For HfCo5NiGe6 (Cmm2), the pressure is changed until the lattice parameter b is 8.519 Å, within 0.010 Å. All runs are done with PBEsol in VASP 6.6.1. Only the values 0, 5, 10 and 15 GPa can be sampled in the calculations.

We start at 10 GPa. The result is 8.446 Å. The value so far is too low. We know that pressure usually shortens the lattice parameters. The next run therefore used 5 GPa. It gave 8.521 Å. This value is close enough to the target. The search is complete after two runs. Between the runs, an interpolation puts the exact value of 8.519 Å at about 5.13 GPa.